The question for WMo (Cmmm) is at which biaxial strain in the (010) plane its density reaches 14.496 g/cm³, within 0.020 g/cm³. We answer it with PBE calculations in CP2K 2026.2. It is worth keeping in mind that the runs are limited to a fixed set of settings, namely -1.5, -0.75, 0, +0.75 and +1.5 %.

We start at −0.75 % and obtain 14.735 g/cm³. Our current result is too high. We know from physics that stretching a crystal usually lowers its density. This points to 0 % as the next setting, and the calculation gives 14.613 g/cm³. A straight line through the last two runs reaches the target at about +0.72 %. The nearest setting available is +0.75 %, which gives 14.492 g/cm³. This agrees with the target within the tolerance, which concludes the search.